### Dependence of the volume per atom of Ti (hcp) on uniaxial strain along z

This entry determines the uniaxial strain along z at which the volume per atom of Ti (hcp) reaches 17.24 Å³, within 0.03 Å³, using r2SCAN calculations in the unnamed code. Calculations are available only at the following settings: -3, -2.5, -2, -1.5, -1, -0.5 and 0 %.

The first run, at 0 %, gives 17.32 Å³. It is known that stretching a crystal usually gives it more volume. With the current value too high, the next run uses -1.5 % and yields 17.06 Å³.

The last two runs, joined by a straight line, point to roughly -0.46 %. -0.5 % is the closest setting available and yields 17.24 Å³. The search is complete after three runs, since the result lies within the tolerance.